The question for this part of the work was at what biaxial strain in the plane normal to [001] the volume per atom of MoSi2 (P6_222) comes to 12.67 Å³, within 0.01 Å³. We answered it with PBE calculations in the unnamed code. The calculations could only be carried out at -4.86, -4.7, -3.6, -2.29 and 0 %, so the answer has to be read from these settings.

Our starting point was 0 %, where the calculation gave 13.54 Å³.
Since stretching a crystal usually gives it more volume, and the value found so far was too high, the search shifted to -2.29 %, where the result was 13.11 Å³.
Drawing a straight line through the two most recent results puts the target near -4.63 %. We therefore chose -4.7 %, which is as close as the settings allow, and found 12.68 Å³.
This lies within the tolerance, so the search ended here after three runs.